### The maximum zone-centre phonon frequency without LO shift of crystals that contain indium and the search for a given value

Which of 12 crystals that contain indium has a maximum zone-centre phonon frequency without LO shift of 279 cm⁻¹, within 10 cm⁻¹? To find out, I calculated the maximum zone-centre phonon frequency without LO shift of the candidates one at a time with MACE-MPA-0+D3(BJ) in MACE. From earlier calculations, the volume per atom of every candidate is already known. The values are as follows.

| candidate | structure | volume per atom (Å³) |
|---|---|---|
| Al2InSbAs2 | Cm | 26.28 |
| In2Cu2TeS3 | C2 | 23.03 |
| Y2GaInN4 | R3m | 12.78 |
| In7BAs2P6 | Pm | 24.52 |
| AlGaIn2S6 | P-6m2 | 20.59 |
| In5SbAs2P2 | I-4m2 | 28.64 |
| ScGaIn2O6 | R3 | 11.86 |
| In2TeSe | P6_3mc | 32.71 |
| GaInSe2 | P-6m2 | 27.04 |
| ScAl2InN4 | P3m1 | 12.55 |
| AlInP2 | P-4m2 | 22.89 |
| Y2AlGaIn2N6 | Pm | 11.94 |

Earlier results for crystals that contain indium show that those with a larger volume per atom mostly have a lower maximum zone-centre phonon frequency without LO shift. I used this to guide the choice of candidates.

The search began with AlGaIn2S6, which gave 433 cm⁻¹.

As the value was too high, I moved to GaInSe2, whose volume per atom of 27.04 Å³ is larger. It gave 279 cm⁻¹.

The search can stop here, as this crystal matches the target value, 279 cm⁻¹.